**How the lattice parameter a of CoSi2 (fluorite) depends on pressure: status of the search**

For CoSi2 (fluorite), I want to know at which pressure the lattice parameter a equals 5.2983 Å to within 0.0030 Å. I run the unnamed code with r2SCAN at a series of settings to find out. For this question I am limited to the settings 0, 2, 4 and 8 GPa, and I cannot place runs between them.

My first calculation was at 0 GPa. The result is 5.3149 Å. The value so far was too high. Since pressure usually shortens the lattice parameters, I moved to 2 GPa, on the side this points to, and obtained 5.2973 Å. This result lies within the tolerance, and I ended the search at this point.